We determine, with PBEsol calculations in Quantum ESPRESSO 7.5, the biaxial strain in the (0001) plane that brings the density of GeSnSe2 (R-3m) to 6.16 g/cm³ within 0.01 g/cm³. The available settings are limited to -1, -0.5, 0, +0.5 and +1 %.

The search begins at +1 %, with a result of 6.03 g/cm³. Given that stretching a crystal usually lowers its density and that the present value is too low, the next run uses +0.5 %. Its result is 6.06 g/cm³.

From a linear estimate through the last two points, the target lies at about -1.17 %. The run at the nearest available setting, -1 %, gives 6.16 g/cm³. With this result inside the tolerance, the search is complete after three runs.